**A target ionisation energy among films with (100) faces**

The goal is to find, among 10 films with (100) faces, a crystal with an ionisation energy of 6.75 eV. A deviation of 0.20 eV is accepted. The ionisation energy of each candidate is computed separately with PBE in CP2K 2026.2. Earlier calculations provide one band gap per candidate. The table lists these values.

```
candidate       crystal structure             film  band gap (eV)
YNbO4(100)                   P2_1           15.6 Å           2.74
Sc4InN5(100)                 I4/m           14.4 Å           1.13
Si4Ge(100)                   C2/m  5.6 Å, H-capped           1.87
Sr2ZrTiO6(100)               I4/m           11.4 Å           2.93
GeO2(100)                  rutile            4.4 Å           2.35
Pb3TeSe2(100)                Immm           12.8 Å           0.97
ZrHfO4(100)                  Cmmm            6.8 Å           4.03
Sc5InN6(100)                 C2/m            6.8 Å           0.84
MgTa2O6(100)             P4_2/mnm            9.5 Å           3.24
PbSbBrO2(100)                I4mm            5.9 Å           1.07
```

Among films with (100) faces, a larger band gap mostly goes with a higher ionisation energy. The search uses this rule to choose the next candidate. The calculation for Sc5InN6(100) comes first. It yields 3.82 eV. This is too low. A crystal with a larger band gap is next: YNbO4(100), with 2.74 eV. It gives 6.85 eV. The tolerance is met by this crystal. The search took two runs in total.